To establish the pressure that gives Cr (bcc) a Young's modulus of 352.06 GPa (tolerance 1.00 GPa), a series of PBEsol calculations was performed with VASP. Runs are available at 0, 2, 4, 6 and 8 GPa and at no other settings.

The first run was performed at 0 GPa and gave 339.90 GPa.

An extreme setting was used for the first run, and its value fell short of the target. The remaining candidates therefore all lay to one side of it. Moving to 4 GPa gave 351.86 GPa.

With this value inside the tolerance, the search was concluded.